**Solution: tuning the volume per atom of SnPbSeS (Amm2) through the pressure**

Problem: at which pressure does the volume per atom of SnPbSeS (Amm2) reach 24.751 Å³, within 0.200 Å³? I answer this with r2SCAN calculations in VASP 6.6.1. For the calculations, I am limited to 0, 2, 4 and 6 GPa.

The first run, at 0 GPa, gives 27.073 Å³. So far the value is too high. From physics, pressure lowers the volume per atom. I therefore continue with 2 GPa, and the result is 25.622 Å³. I draw a straight line through the last two results. It meets the target near 3.2 GPa, so I run at 4 GPa, the closest setting, and get 24.639 Å³. I am now within the tolerance of the target and stop after three runs.